# Tuning the volume per atom of TiNbN2 (P4/mmm) through the biaxial strain in the (001) plane

Aim: find the biaxial strain in the (001) plane at which TiNbN2 (P4/mmm) has a volume per atom of 9.94 Å³, within 0.02 Å³, using PET-MAD-S 1.6 in UPET 0.3.1. Runs are possible only at -1.5, -0.75, 0, +0.75 and +1.5 %.

Starting at +1.5 % gives 10.44 Å³. Stretching a crystal usually gives it more volume. With the current value too high, the next setting is +0.75 %, which yields 10.31 Å³. From the last two runs, a straight line points to about -1.38 %. Running at the nearest setting, -1.5 %, gives 9.95 Å³. This is within tolerance of the target, so the search ends.